## Setting the density of states near the Fermi level of FeNiPt2 (P4/mmm) by variation of share of Ni replaced by Ag

Task: find the share of Ni replaced by Ag at which FeNiPt2 (P4/mmm) has a density of states near the Fermi level of 0.915 states/eV per atom (tolerance 0.007 states/eV per atom). Calculations are run with PBE in VASP. No settings other than 0, 33.3, 66.7 and 100 % can be run.

Run 1, at 0 %: 0.933 states/eV per atom.

Since the first run, at the outermost setting, came out too high, the search is confined to the settings on one side of it. The next run, at 33.3 %, gave 0.911 states/eV per atom. This meets the target of 0.915 states/eV per atom within the tolerance. No further runs were made.